Here the question is at what pressure the lattice parameter a of La2MoN2O2 (P-6m2) comes to 3.3643 Å within 0.0060 Å, and it is answered by PBEsol calculations run in VASP 6.6.1. Runs are restricted to 0, 5, 10 and 20 GPa.

At 0 GPa, the initial value is 3.4837 Å. It is known that pressure usually shortens the lattice parameters. With the current value too high, 5 GPa is chosen next and yields 3.4491 Å. Joining the last two runs by a straight line gives an estimate of about 17.3 GPa, and the closest setting that can be used, 20 GPa, gives 3.3661 Å. Since this is within the tolerance, no further runs are needed, and the search is complete after three runs.